Adjustment of pressure to set the density of Ge2CO6 (C222)

The aim was to find the pressure at which the density of Ge2CO6 (C222) reached 3.78 g/cm³, within 0.01 g/cm³. This was answered with PET-OMat-S+D3(BJ) calculations in UPET 0.3.1. Only the settings 0, 2.5, 5 and 7.5 GPa were available for the runs.

The run at 0 GPa came first and gave 3.54 g/cm³. Because pressure raises the density and the value so far was too low, the setting 5 GPa was tried next. It gave 3.70 g/cm³.

The last two runs, joined by a straight line, met the target near 7.5 GPa. The next run used 7.5 GPa, as near as was available, and gave 3.78 g/cm³. The value lay within the tolerance, which ended the search.